The question is simple: for which pressure does the minimum direct gap of SiS2 (I-42d) come to 2.74 eV, within a margin of 0.04 eV? Calculations with LDA in ABINIT 10.8.3 supply the answer. Before any of these values were calculated, the structures were relaxed using HSE06. Any answer has to come from a short list, since runs are available at 0, 1.5, 3 and 6 GPa and nowhere in between.

A first calculation at 0 GPa comes out at 3.17 eV. The search began at an extreme setting, and the result came out too high. That leaves settings on one side only. Trying 3 GPa next gives 2.72 eV. This falls within the tolerance of the target, and the search ends after two runs. If we interpolate between the runs, the setting for exactly 2.74 eV is about 2.87 GPa.